### Screening crystals that contain indium by minimum direct gap

This search uses LDA in VASP to calculate the minimum direct gap of 11 crystals that contain indium, one at a time, until one comes to 1.42 eV within 0.08 eV. Structure relaxation was done separately, with PBE, ahead of the calculations reported here. Here is the mean atomic mass of every candidate, which is known beforehand.

| candidate | structure | mean atomic mass (u) |
|---|---|---|
| In2SiGeO7 | Cm | 40 |
| KIn2AgSe4 | I-4 | 87 |
| InS | I4/mcm | 73 |
| La3Sc2InN6 | P3m1 | 59 |
| Ga2InN3 | Cm | 49 |
| ScInS3 | Cm | 51 |
| AlIn5N6 | P31m | 57 |
| ScInCdO4 | R3m | 48 |
| Lu2GaInO6 | P-6m2 | 63 |
| ScInS3 | P6_3/mmc | 51 |
| Sc2InN3 | C2/m | 41 |

The choice is guided by a trend seen earlier for crystals that contain indium: those with a higher mean atomic mass tend to have a smaller minimum direct gap.

First up is In2SiGeO7, which gives 2.15 eV. Too high, so the next pick has a higher mean atomic mass. That is ScInS3 (Cm), at 51 u, and it comes out at 0.95 eV. Joining the last two results with a straight line suggests a mean atomic mass near 47 u. Among those left, ScInCdO4 is nearest with 48 u. It comes out at 1.15 eV. A linear estimate from the last two results points to a mean atomic mass of about 44 u. The closest remaining candidate is Sc2InN3 (41 u), which gives 1.47 eV. This is the crystal we were looking for, found after four runs.